The task: find the thickness of a film with (110) faces at which the electron affinity of LaSO (Cmce) comes to 1.45 eV, within 0.01 eV. The runs use HSE06+D3(BJ) in the unnamed plane-wave code. Each crystal structure was first relaxed with r2SCAN, then used in these calculations. Each run must use one of the listed settings. These are 5.4, 8, 10.7 and 13.4 Å.

First try: 13.4 Å. This gives 1.34 eV. Because the first run sat at the end of the range and came out too low, only one side can be searched. 10.7 Å is tried next. It yields 1.36 eV. Closer, but not there. A run further on, at 5.4 Å, gives 1.45 eV. It meets the tolerance. In total the search took three runs.

Below, the same runs are shown as a table, from first to last.

```
thickness (Å),electron affinity (eV)
13.4,1.34
10.7,1.36
5.4,1.45
```